The aim is to find the biaxial strain in the (001) plane at which AuCl3 (P2_1/c) attains an effective electron mass of 1.83 mₑ (tolerance 0.01 mₑ). Calculations with LDA in SIESTA are used to answer this. Prior to these calculations, all structures were relaxed using r2SCAN+D3(BJ). The runs were restricted to 0, +1, +2 and +3 %, and no other settings can be evaluated.

At +3 %, the initial calculation yields 1.86 mₑ.

An extreme setting was used for the first run, and the resulting value exceeded the target. The remaining settings all lie on one side of it. Of these, +2 % came next and gave 1.83 mₑ. This lies within the tolerance, and the search ends here.